Locating the pressure at which FeNiP2Br2 (Pm) reaches the wanted volume per atom

At which pressure does the volume per atom of FeNiP2Br2 (Pm) come to 16.736 Å³, within 0.070 Å³? We answer this with PBEsol runs in VASP 6.6.1. The setup allows runs at 0, 3, 6 and 9 GPa and at no other settings.

We start at 6 GPa and get 15.644 Å³.

The current value is too low. Because pressure lowers the volume per atom, the search continues with 0 GPa and gets 16.701 Å³. The value is close enough to 16.736 Å³, so the search closes after two runs.